Calculations with r2SCAN+rVV10 in VASP are used to identify the biaxial strain in the (11-20) plane that brings the density of MgTe (wurtzite) to 3.746 g/cm³, within 0.005 g/cm³. Calculations can be performed only at the following settings: 0, +0.8, +1.6 and +2.4 %.

A first calculation is carried out at 0 % and returns 3.777 g/cm³.

It is known that stretching a crystal usually lowers its density. As the value at this stage is too high, the search proceeds to +0.8 %, which gives 3.747 g/cm³. This value lies within the tolerance, and the search concludes.